Our question concerns VSiGe (F222): what share of V replaced by Hf brings its volume per atom to 16.19 Å³, give or take 0.20 Å³? To find out, we run SevenNet-0 calculations in SevenNet 0.13.0. The calculations in this exercise can only be run at the following settings: 0, 25, 50, 75 and 100 %.

A first run at 100 % gives a value of 16.90 Å³. Since the first run already sat at an end of the range and came out too high, the search can only move the other way. 75 % gives 16.14 Å³. The result is within the accepted tolerance, so we can stop.